The task: find one of 16 crystals of space group C2/m whose minimum direct gap is 3.265 eV, within 0.100 eV. We calculate candidates one by one with PBE in VASP 6.6.1.

The mean atomic mass of every candidate is already known. The table lists it.

```
candidate   mean atomic mass (u)
Mg5Te3Se2                   66.2
Li5SbO5                     21.5
As4TeSeO4                   57.0
Mg6ZnSnSe8                  60.1
ZnTl2SnS4                   90.1
NaTi2BiO6                   42.4
ZnCd5S6                     68.3
LuInO3                      67.6
CsLuS2O8                    41.7
Ba2BiSbO6                   70.1
Pb6S5O                     118.3
Sr4NbBiO8                   55.7
NaAuBr3                     91.9
LaNbSn2O6                   56.5
Hf2In2O7                    63.5
ZrHfGe2O8                   45.2
```

The choice follows a trend from earlier results for crystals of space group C2/m: a higher mean atomic mass mostly comes with a smaller minimum direct gap. Ba2BiSbO6 goes first. It gives 2.568 eV. The value falls short. We choose Mg6ZnSnSe8, whose mean atomic mass of 60.1 u is lower. The calculation yields 1.433 eV. Mg6ZnSnSe8 breaks the rule of thumb. Its result moves away from the target. The mean atomic mass alone does not decide. We continue. We need a higher value, so we move to a lower mean atomic mass. Li5SbO5 has 21.5 u and gives 3.215 eV. This crystal meets the target. No further calculation is needed.